Which of 13 crystals of space group Fm-3m has a Debye temperature of 506 K, within 10 K? To answer this, the candidates are calculated one at a time with PET-MAD-S 1.6 in UPET. Earlier calculations give the volume per atom for every candidate. They are listed below.

\begin{tabular}{lr}
\hline
candidate & volume per atom (Å³) \\
\hline
Cs2CdHgCl6 & 29.650 \\
LiInW2O6 & 12.100 \\
InAg7 & 17.963 \\
Cs2CdPbI6 & 46.381 \\
Cs2PtI6 & 42.387 \\
LuYCl6 & 35.661 \\
Cs2WCl6 & 29.808 \\
Cs2CdPbBr6 & 37.727 \\
HfTaIr6 & 15.070 \\
K2CaMgF6 & 14.659 \\
Cs2CdPbF6 & 20.013 \\
AlRh7 & 13.619 \\
Cs2CdPbCl6 & 32.564 \\
\hline
\end{tabular}

Earlier results for crystals of space group Fm-3m show that those with a larger volume per atom mostly have a lower Debye temperature. This guides the choice. First, Cs2CdPbBr6 is calculated. The result is 148 K. Since this is too low, LiInW2O6 is chosen next. Its volume per atom, 12.100 Å³, is smaller. It gives 510 K. That matches the target. No further crystal needs to be checked.